We want the biaxial strain in the (001) plane at which ZnHgI4 (P-4m2) has a minimum direct gap of 2.45 eV. A deviation of up to 0.01 eV is acceptable. The calculations use HSE06@PBE in GPAW. Structure relaxation was done separately, with PBE+D3(BJ). Only the settings -2.4, -1.2, 0, +1.2 and +2.4 % are open to us.

We begin at 0 %. The result is 2.48 eV. Too high so far. We cannot yet tell which way to move. The second run, at +2.4 %, yields 2.40 eV. A straight line through the last two runs reaches the target at about +0.9 %. The nearest available setting is +1.2 %. It gives 2.45 eV. The result is close enough to 2.45 eV. The search is complete after three runs.

The table lists every run described above, in the order in which it was made.

| strain (%) | minimum direct gap (eV) |
|---|---|
| 0 | 2.48 |
| 2.4 | 2.40 |
| 1.2 | 2.45 |